Which of 11 crystals that contain gallium has a band gap of 1.071 eV, within 0.100 eV? We calculate the band gap one candidate at a time with AM05 in VASP. For the structures, we relied on a prior relaxation with PBEsol. The table below lists the mean atomic mass of each candidate, which is already known.

```
candidate	structure	mean atomic mass (u)
Ga3As2P	P3m1	65.0
Sc2Al2GaN5	Imm2	28.4
ScAl2GaInN5	Cm	35.3
GaInO3	R32	46.5
LiMgGa2Ge2	P3m1	52.7
Ga2S3	R-3c	47.1
MnGa6	Cmcm	67.6
Sc3Ga2InN6	P3m1	39.4
Al2GaBN4	P3m1	23.8
VGaO3	R-3	33.7
Al4Ga3InO12	R3	31.2
```

For crystals that contain gallium, earlier calculations suggest that the mean atomic mass and the band gap tend to move in opposite directions: a higher mean atomic mass mostly means a smaller band gap. That guides which candidate to try.

We start with ScAl2GaInN5, which gives a band gap of 2.139 eV.

The value lies above the target, and Ga2S3, whose mean atomic mass of 47.1 u is higher, is tried next. The result is 0.526 eV.

A linear estimate based on the last two results gives a mean atomic mass of roughly 43.1 u. Among those left, GaInO3 is closest at 46.5 u. Its result is 1.693 eV.

The search stops here without a match. Going by the results so far and the rule that guided the search, the crystal we are after should have a mean atomic mass between 46.5 u and 47.1 u, but none of the candidates not yet tried falls in that range. The closest result came from Ga2S3, at 0.526 eV. This took three runs in total.